Here 11 point defects in crystals that contain carbon are searched for a change in volume per atom of 2.0 %, within 0.1 %, with one candidate at a time calculated by SevenNet-0 in SevenNet.

Listed below is the distance to the site's neighbours of each candidate, taken from earlier calculations.

| candidate | crystal structure | defect | mean distance to neighbours (Å) |
|---|---|---|---|
| AlInCO | P3m1 | Cd-doped, cell of 36 atoms | 2.3218 |
| TiWSi3C5 | P3m1 | N-doped, cell of 40 atoms | 1.9467 |
| MoSiC2 | P3m1 | 4.17% P | 2.2599 |
| SiC5 | P3m1 | N-doped, +0.75% biaxial strain in the (0001) plane, cell of 54 atoms | 1.6491 |
| Ta2Nb4CN2 | C2 | 8.33% Pb | 2.5523 |
| In2CS | P3m1 | Si-doped, +1% biaxial strain in the (0001) plane, cell of 36 atoms | 1.8657 |
| Nb3CN2 | P-6m2 | Mo-doped, cell of 24 atoms | 2.2523 |
| TaNbCN | Amm2 | Bi-doped, cell of 24 atoms | 2.4802 |
| WSiC2 | P6_3mc | Cr-doped, cell of 32 atoms | 1.9982 |
| Si3SnC4 | P3m1 | 25% N | 1.9362 |
| SiC | R3m | 3.57% Sn | 2.0752 |

Among point defects in crystals that contain carbon, a larger distance to the site's neighbours has mostly gone with a larger change in volume per atom in earlier results, and this guides the search.

Calculated first, N-doped TiWSi3C5 gives -0.5 %.

That is too low, so a crystal with a larger distance to the site's neighbours comes next: Cd-doped AlInCO, whose distance to the site's neighbours is 2.3218 Å. It gives -0.1 %.

Next, because the value is too low, comes Ta2Nb4CN2 with 8.33% Pb, whose distance to the site's neighbours of 2.5523 Å is larger. Its result is 2.0 %.

The crystal thus meets the target within the tolerance, and the search ended.